The aim is to find, among 8 films with (010) faces, one with an ionisation energy of 6.8 eV, within 0.1 eV. Candidates are calculated one by one with PBE in Quantum ESPRESSO.

Earlier calculations give the band gap of each candidate:

| candidate | crystal structure | film | band gap (eV) |
|---|---|---|---|
| Li3Zn2SbO6(010) | C2/m | 9.2 Å | 2.375 |
| Na2Bi2TeS3(010) | Cm | 8.3 Å | 1.634 |
| TlAgTe(010) | Pnma | 9.9 Å | 1.242 |
| GaCuSeS(010) | Cc | 3.9 Å | 1.957 |
| ScAlGaN3(010) | Imm2 | 8.8 Å | 1.930 |
| KScBr4(010) | Cmmm | 10.6 Å | 2.554 |
| SiGe(010) | Pmm2 | 5.9 Å, H-capped | 1.565 |
| Si3Ge(010) | Imm2 | 12.9 Å, H-capped | 0.584 |

In earlier results for films with (010) faces, band gap and ionisation energy mostly rise together. A candidate with a larger band gap is therefore expected to have a higher ionisation energy.

The first candidate is GaCuSeS(010), with an ionisation energy of 5.6 eV. Too low. Next comes KScBr4(010), with a larger band gap of 2.554 eV. Result: 6.8 eV. A match. Search finished after two runs.